## Screening crystals of space group Immm by formation energy

Which of 14 crystals of space group Immm has a formation energy of −1.742 eV/atom, within 0.080 eV/atom? We calculate the formation energy for one candidate at a time, with r2SCAN in VASP.

For each candidate, earlier calculations provide the mean nearest-neighbour distance. We list these values below.

| candidate | mean nearest-neighbour distance (Å) |
|---|---|
| Ga8Pb3 | 2.720 |
| Sc4InN5 | 2.243 |
| ZrTi2N3 | 2.136 |
| HfSn3O8 | 2.065 |
| GaIn3Te3Se | 2.947 |
| Hf3SiO8 | 1.908 |
| Co4NiSi10 | 2.290 |
| SrS2 | 2.425 |
| YSc4N5 | 2.256 |
| Sr2PdS3 | 2.573 |
| CdPb2S3 | 2.806 |
| CaS2 | 2.376 |
| Ca3Al2Si2 | 2.780 |
| Co2Ni3Si10 | 2.297 |

Earlier data on crystals of space group Immm show a trend. Those with a larger mean nearest-neighbour distance mostly also have a higher formation energy. We let this trend guide the search.

The first candidate is Ga8Pb3. Its formation energy comes out as 0.061 eV/atom.

The result lies above the target. The next candidate needs a smaller mean nearest-neighbour distance. We take ZrTi2N3 (2.136 Å) and get −1.928 eV/atom.

The last two results give a linear estimate: a mean nearest-neighbour distance of about 2.191 Å. We take Sc4InN5, at 2.243 Å, as the nearest remaining candidate. It gives −1.739 eV/atom.

That matches the target of −1.742 eV/atom, and we stop here after three runs.